We want to find the strain along [100] under uniaxial stress at which the density of FeAs2 (Pnnm) reaches 7.702 g/cm³, within 0.010 g/cm³. To answer this, we run r2SCAN calculations in VASP. Only the following settings can be computed: -3, -1.5, 0, +1.5 and +3 %.

We begin at 0 %, which gives 7.596 g/cm³. We know that stretching a crystal usually lowers its density. With the current value too low, this points to -1.5 % as the next setting, and the run there gives 7.650 g/cm³. If we draw a straight line through the last two results, it meets the target near -2.9 %. We therefore run at -3 %, the closest available setting, and obtain 7.698 g/cm³. So -3 % is the answer, with a value of 7.698 g/cm³. We needed three runs to reach it.